Which of 12 crystals that contain silicon has a Fermi velocity of 6.69 ×10⁵ m/s, within 0.20 ×10⁵ m/s? The Fermi velocity is calculated with WC in SIESTA, one candidate at a time. The atomic positions and cell shapes come from a prior relaxation at the PBEsol level. The table below gives the known mean atomic mass of every candidate.

```
candidate,mean atomic mass (u)
Co2ReSi (Heusler),83.0
TaNiSi (half-Heusler),89.2
CoSi2 (fluorite),38.4
Si2GeC (R3m),35.2
Fe3Si (Fm-3m),48.9
MnCo2Si (Heusler),50.2
SiGeP2 (Cm),40.7
NiPtSi2 (P4mm),77.5
LiCo2Si (Heusler),38.2
Si3C (R3m),24.1
NbSi2B (R3m),40.0
HfWSiC (R3m),100.6
```

Among crystals that contain silicon, previous calculations indicate that a higher mean atomic mass usually goes with a lower Fermi velocity. This trend informs which candidate to examine next.

Calculated first, Si2GeC has a Fermi velocity of 8.26 ×10⁵ m/s.

Too high, then. Moving to a higher mean atomic mass leads to Fe3Si (48.9 u), for which the calculation returns 2.72 ×10⁵ m/s.

The target should lie near a mean atomic mass of 39.1 u, by a straight line through the last two results. CoSi2 has 38.4 u, the nearest value left. The calculation gives 7.51 ×10⁵ m/s.

Linear estimation gives a mean atomic mass of about 40.2 u for the target. Among the candidates left, NbSi2B lies nearest at 40.0 u, and its result is 5.39 ×10⁵ m/s.

The results gathered so far, read alongside the guiding rule, place the mean atomic mass of the sought crystal somewhere between 38.4 u and 40.0 u. No untested candidate sits within those bounds, and so the search ends here. The closest value came from CoSi2, with 7.51 ×10⁵ m/s.